### Setting the band gap of PtSn2Se2S4 (single layer) through the biaxial strain in its plane

We determine the biaxial strain in its plane for which the band gap of PtSn2Se2S4 (single layer) comes to 1.449 eV, within 0.008 eV, by a sequence of calculations with PBE in the unnamed plane-wave code. At settings other than -1.6, -0.8, 0, +0.8 and +1.6 %, no runs could be done.

The calculation at -1.6 % serves as a starting point and gives 1.386 eV. At the outermost setting the first result falls short of the target. The remaining candidates all lie on one side of it, so 0 % follows, with the result 1.465 eV.

The runs at -1.6 % and 0 % lie on either side of the target, and -0.8 % is chosen between them. The calculation gives 1.427 eV. The settings -0.8 % and 0 % are adjacent, and the target of 1.449 eV lies between their results, but neither result falls within the tolerance. The closer of the two is 0 %, with 1.465 eV. Linear interpolation between them reaches the target at about -0.34 %.